Target: a volume per atom of 11.396 Å³ for ScN (rock salt), give or take 0.020 Å³. The setting to find is the pressure. Calculations are done with PBE in SIESTA. The available settings are 0, 2, 4 and 6 GPa. There are no runs at any other setting.

Starting point: 4 GPa, which gives 11.288 Å³. Current value: too low. The physics says that pressure lowers the volume per atom, so the next setting is 0 GPa, and it yields 11.505 Å³. A linear estimate from the last two runs gives about 2.0 GPa. The closest available setting is 2 GPa, and it gives 11.392 Å³. That meets the target of 11.396 Å³ within the tolerance, which ends the search.